# Selection from crystals that contain gallium for a given band gap

9 crystals that contain gallium are candidates. Target band gap: 4.591 eV, within 0.070 eV. Each is calculated in turn with SCAN+rVV10 in VASP 6.6.1.

The table gives the volume per atom of each candidate, taken from earlier calculations.

<table>
<tr><th>candidate</th><th>structure</th><th>volume per atom (Å³)</th></tr>
<tr><td>Ga2Te5</td><td>I4/m</td><td>31.285</td></tr>
<tr><td>GaInO3</td><td>Cmc2_1</td><td>12.245</td></tr>
<tr><td>LaYGa2O6</td><td>R32</td><td>11.344</td></tr>
<tr><td>MgGaInS4</td><td>R3m</td><td>21.329</td></tr>
<tr><td>GaCuS2</td><td>I-42d</td><td>18.321</td></tr>
<tr><td>Ga4InSb4P</td><td>I-4</td><td>27.542</td></tr>
<tr><td>AlGaSe2</td><td>I4/mcm</td><td>23.341</td></tr>
<tr><td>GaInSbAs</td><td>P3m1</td><td>28.354</td></tr>
<tr><td>Ga3InAs4</td><td>P-43m</td><td>23.891</td></tr>
</table>

The choice is guided by earlier results for crystals that contain gallium: where the volume per atom is larger, the band gap is mostly smaller.

Run 1 is GaInO3, with band gap at 2.018 eV. That is too low, so the next candidate has a smaller volume per atom: LaYGa2O6, with 11.344 Å³. It gives 4.549 eV. This is the crystal sought, found after two runs.